A target substitution energy among sulfur-doped crystals

One at a time, 12 sulfur-doped crystals are calculated with PBE in VASP until one shows a substitution energy of 2.46 eV, within 0.10 eV. Values of the change in volume per atom for all candidates are available from earlier calculations and appear below.

| candidate | crystal structure | defect | change in volume (%) |
|---|---|---|---|
| MgHgSe2 | P-4m2 | S-doped, cell of 32 atoms | −0.901 |
| Al2Ga3P5 | R3m | S-doped, cell of 30 atoms | 0.415 |
| Al4AsP3 | R3m | S-doped, cell of 32 atoms | −0.509 |
| Zr2NbN3 | P-3m1 | S-doped, cell of 24 atoms | 4.004 |
| Si3Ge3N8 | R-3m | S-doped, cell of 28 atoms | 5.101 |
| Zn5CdO6 | P3m1 | S-doped, cell of 48 atoms | 2.188 |
| AlGa2N3 | P3m1 | S-doped, cell of 24 atoms | 5.997 |
| Mg2Zn3O5 | R3m | S-doped, cell of 30 atoms | 3.785 |
| TaNb2AsP2 | Cm | S-doped, cell of 36 atoms | −0.145 |
| MgH2SeO5 | C2/c | S-doped, cell of 36 atoms | −2.143 |
| Al5Sb2As2P | Cm | S-doped, cell of 30 atoms | −0.862 |
| PdSe2 | Pa-3 | S-doped, cell of 24 atoms | −0.862 |

Earlier results for sulfur-doped crystals show that those with a larger change in volume per atom mostly have a higher substitution energy, which guides the choice among these candidates. The first candidate is S-doped Zn5CdO6, and its substitution energy comes out as 1.92 eV. The value falls short, so the choice falls on a larger change in volume per atom: S-doped Mg2Zn3O5 (3.785 %) yields 2.21 eV. Taking a straight line through the last two results, a change in volume per atom of about 5.162 % should meet the target. This makes S-doped Si3Ge3N8, at 5.101 %, the next choice, and it gives 3.74 eV. Linear estimation from the last two results suggests a change in volume per atom of about 4.000 %. Nearest among those left is S-doped Zr2NbN3, with 4.004 %, which gives 2.37 eV. Since this is within the tolerance of the target value, this crystal is the one that was looked for, found after four runs.